ZnSnO3 (R-3): finding the right thickness of a film with (0001) faces for a target minimum direct gap

Take ZnSnO3 (R-3). Which thickness of a film with (0001) faces gives it a minimum direct gap of 2.5 eV, to within 0.1 eV? We'll find out by running PBEsol in VASP. The choices are 4.7, 9.4, 14 and 18.7 Å. Those are the only settings we can run.

The first run is at 14 Å, and it gives 1.9 eV. That's too low. One run doesn't tell us which way to go. So we try 18.7 Å next. It gives 1.7 eV. Oops, further off than before. We go the other way, to 9.4 Å. It gives 2.1 eV. We're closer, but not there yet. Keep going, to 4.7 Å. That gives 2.5 eV. This one is within the tolerance. So we are finished. It took four runs.